# Search over share of N replaced by C for a chosen lattice parameter c of TiNbN2 (Pmm2)

Calculations with PET-OMat-S in UPET are used to find the share of N replaced by C at which TiNbN2 (Pmm2) has a lattice parameter c of 5.080 Å, within 0.002 Å. The set of permitted settings is limited to 0, 6.25, 12.5 and 25 %.

The initial run is made at 0 % and gives 5.066 Å. With the first run at an end of the range and its value too low, only one direction is left to explore. The workflow continues with 6.25 %: 5.079 Å. This value is close enough to the target, and the search stops here.